The question was at which biaxial strain in the (100) plane the mean nearest-neighbour distance of Ta2WCN2 (Amm2) came to 2.2074 Å, within 0.0010 Å. This was answered by PBEsol calculations in VASP 6.6.1. We could run the calculations at 0, +0.8, +1.6 and +2.4 %, and at no other settings.

The series began at 0 %, with a result of 2.1992 Å. Since the value was too low and stretching a crystal usually moves its atoms apart, the setting was moved to +1.6 %. That run gave 2.2143 Å.

From a straight line through the last two points, the target lay at about +0.87 %. At +0.8 %, the nearest available setting, the result was 2.2067 Å. The run at +0.8 % gave 2.2067 Å, which met the target of 2.2074 Å. This took three runs.